Our goal here: a density of 6.381 g/cm³ for ZnTe (P6_422), within 0.008 g/cm³, by choosing the right biaxial strain in the (0001) plane. All runs are done with LDA in CP2K. Calculations are limited to this set: 0, +0.75, +1.5 and +2.25 %.

We start at 0 % and get 6.490 g/cm³. It helps to remember that stretching a crystal usually lowers its density. Our value is too high, so +0.75 % is the next setting on the right side, and it gives 6.434 g/cm³. Fitting a straight line to the last two points gives about +1.46 %. The closest setting we can use is +1.5 %, with a result of 6.380 g/cm³. With 6.380 g/cm³ at +1.5 %, we are within tolerance, so the search ends here after three runs.

All runs from this page are collected below, in the order in which they were done.

| strain (%) | density (g/cm³) |
|---|---|
| 0 | 6.490 |
| 0.75 | 6.434 |
| 1.5 | 6.380 |